At which strain along [100] under uniaxial stress does the uniaxial stress of Y2ScAlGaN5 (Cm) reach -4.207 GPa, within 0.400 GPa? Calculations with PBEsol in VASP answer the question. Calculations are available only at -1.5, -0.75, +0.75 and +1.5 %.

The first run, at -0.75 %, gives -1.996 GPa. So far the value is too high. It is known that more stretching needs more tensile stress, and this points to -1.5 % as the next setting. The calculation there gives -3.971 GPa. With -3.971 GPa at -1.5 %, the target is met. The search needed two runs.